The aim is to find, among 12 films with (010) faces, a crystal whose electron affinity is 2.40 eV to within 0.09 eV. The electron affinity was computed with PBEsol in GPAW 26.7.0, one candidate at a time.

From earlier calculations, the band gap of each candidate is known. We list these values here.

```
candidate        crystal structure                               film  band gap (eV)
CsSO2F(010)                   Pnma                             12.6 Å            4.2
Ga4As3P(010)                    Cm                             10.1 Å            0.7
Si4GeSn(010)                  Imm2                    8.0 Å, H-capped            0.8
Ge2SnC3(010)                  Imm2                   10.0 Å, H-capped            1.8
GaInAs2(010)                    Cm                              8.3 Å            1.0
Na2CdSnSe4(010)               C2/m                              9.9 Å            0.5
AlGa4InAs6(010)                 Cm                             12.2 Å            0.8
Si2Ge2Cl(010)                    –  13 Å, H-capped, Cl at the surface            0.3
NaHO(010)                   P2_1/m                              8.4 Å            2.7
ZrHfO4(010)                   Pmmn                              8.9 Å            3.1
Si2Ge3Sn(010)                   Cm                    8.1 Å, H-capped            1.1
Ba2LaSbO6(010)                C2/m                              6.1 Å            2.0
```

For films with (010) faces, earlier results indicate that the electron affinity is mostly smaller where the band gap is larger. The choice of candidates follows this trend.

1. A first calculation for NaHO(010) gives 1.49 eV.
2. Too low a value calls for a smaller band gap. The next candidate is Ge2SnC3(010), at 1.8 eV, and it gives 2.45 eV.

This crystal therefore meets the requirement, and no further candidates need to be calculated.